Screening crystals of space group R3 for a given effective hole mass

We searched 9 crystals of space group R3 for an effective hole mass of 1.5 mₑ within 0.1 mₑ, calculating one candidate at a time with PBEsol in GPAW. The minimum direct gap of each candidate is known from earlier calculations and listed below.

| candidate | minimum direct gap (eV) |
|---|---|
| Sc2AlInO6 | 3.57 |
| Sc2AlInS6 | 1.45 |
| In2GeSnO6 | 1.60 |
| MgZn5Te6 | 1.31 |
| Hf3Si3N8 | 2.71 |
| TiRuBi2O6 | 0.66 |
| Sc2AlInSe6 | 0.84 |
| Si5Ge2SnC4 | 0.62 |
| CaZn5O6 | 1.14 |

Following earlier results for crystals of space group R3, in which a larger minimum direct gap mostly came with a larger effective hole mass, the choice is made accordingly.

Starting with CaZn5O6, the effective hole mass comes out as 0.6 mₑ.

Since the value is too low, we pick Sc2AlInO6 with its larger minimum direct gap (3.57 eV) and obtain 1.7 mₑ.

Above the target, hence Hf3Si3N8 next, whose minimum direct gap of 2.71 eV is smaller. Result: 1.5 mₑ.

The target, 1.5 mₑ, is met within tolerance, so the search ends with this crystal after three runs.